# Selecting from crystals that contain strontium by volume per atom

We searched 13 crystals that contain strontium for one with a volume per atom of 30.88 Å³, within 0.80 Å³. Each candidate was calculated in turn with r2SCAN in VASP 6.6.1.

For each candidate, the table gives the known mean atomic mass.

```
candidate           mean atomic mass (u)
RbKSr2Cl6 (Cmmm)                   51.25
SrSn2PbO6 (I-42m)                  62.82
Sr4AlIn3Sn4 (P3m1)                 99.73
SrPd2P2 (I4/mmm)                   72.48
BaSrCaWO6 (I-4)                    54.49
K2Sr8Si3S5 (Fmm2)                  56.87
BaSrTi2O6 (I4mm)                   41.67
Sr2ZrHfO6 (P4/mmm)                 54.09
BaSrZrHfO6 (F-43m)                 59.07
Sr4Bi2O (I4/mmm)                  112.06
SrAl2SnO6 (I-42m)                  35.63
SrCu2O2 (I4_1/amd)                 49.34
SrCa2Se3 (P-3m1)                   67.45
```

Earlier results for crystals that contain strontium show that those with a higher mean atomic mass mostly have a larger volume per atom. We used this to guide the choice.

The first candidate is SrCa2Se3. Its volume per atom is 27.76 Å³.

The value is too low. The next candidate, SrPd2P2, has a higher mean atomic mass of 72.48 u and gives 17.65 Å³.

For SrPd2P2, the value went the wrong way. The mean atomic mass alone does not decide the result. To raise the result, we chose Sr4AlIn3Sn4, whose mean atomic mass is higher (99.73 u). This gives 30.91 Å³.

It is therefore the crystal we were looking for. The search took three runs.